Which of 15 crystals of four elements has a formation energy of −2.4729 eV/atom, within 0.1000 eV/atom? I calculate the formation energy with SCAN+rVV10 in VASP, one candidate at a time.

For each candidate I already have the mean atomic mass, shown in the table below.

```
candidate,structure,mean atomic mass (u)
BaCaSn2O6,P4/mmm,51
SrMnWO6,P312,47
KIn3Sb2Te2,P-4m2,110
LaTaSn2O6,Fm-3m,65
Al4SbAs2P,P-42m,51
ZrSi3Ge3C,P3m1,51
Bi4Te4SO,P2/m,139
Mg2TiGeO6,C2/m,27
Al3CuP2Te2,P-4m2,58
In3AgSb2Te2,P-4m2,119
GaWBiO6,P312,62
In2Bi2Te5S,Pm,132
La2AlInO6,R-3,52
CuAu2PS4,I-4,77
SrMnSO6,P312,30
```

For crystals of four elements, a higher mean atomic mass has mostly gone with a higher formation energy in earlier results, and this guides my choice. I begin the search with KIn3Sb2Te2 and obtain −0.3931 eV/atom. This is too high, so I take a crystal with a lower mean atomic mass next: SrMnWO6, whose mean atomic mass is 47 u. It gives −2.6170 eV/atom. The result is below the target. I therefore choose BaCaSn2O6, with a higher mean atomic mass of 51 u, and get −2.4834 eV/atom. With this result I have found the crystal I was looking for.